We searched 14 crystals that contain hafnium for one with a maximum zone-centre phonon frequency without LO shift of 691 cm⁻¹, within 20 cm⁻¹, computing the maximum zone-centre phonon frequency without LO shift of each candidate in turn with PET-OMAD-S in UPET. For each candidate the volume per atom is already known from earlier calculations:

```
candidate            volume per atom (Å³)
ZrHfS4 (P-4m2)                       19.9
ZrHfO4 (Cmmm)                        12.5
HfSi3C4 (Amm2)                       11.7
HfSnN2 (Ima2)                        16.6
Ba2Hf2P3Cl3 (P-6m2)                  23.7
Hf2Ti3VN6 (Cm)                       10.0
HfTaC2 (P4/nmm)                      11.5
SrHfB4C4 (P4/m)                       9.8
HfTe2 (Fd-3m)                        29.4
HfTa4C5 (R-3m)                       11.2
Hf2Ti2VN5 (R-3m)                     10.0
Zr2Hf5N7 (C2/m)                      11.5
Hf2TiWSi8 (C222)                     14.6
Hf5NbAl2C4 (P3m1)                    14.7
```

Among crystals that contain hafnium, a larger volume per atom has mostly gone with a lower maximum zone-centre phonon frequency without LO shift in earlier results, and this guides which candidate to try.

The first candidate is Zr2Hf5N7, whose maximum zone-centre phonon frequency without LO shift comes out as 565 cm⁻¹. As this falls short of the target, we moved to SrHfB4C4, a crystal with a smaller volume per atom (9.8 Å³), which gives 1354 cm⁻¹. The last two results, taken on a straight line, call for a volume per atom near 11.2 Å³, and the best match remaining, HfTa4C5 with 11.2 Å³, gives 689 cm⁻¹. This is within the tolerance, so the crystal sought has been found after three runs.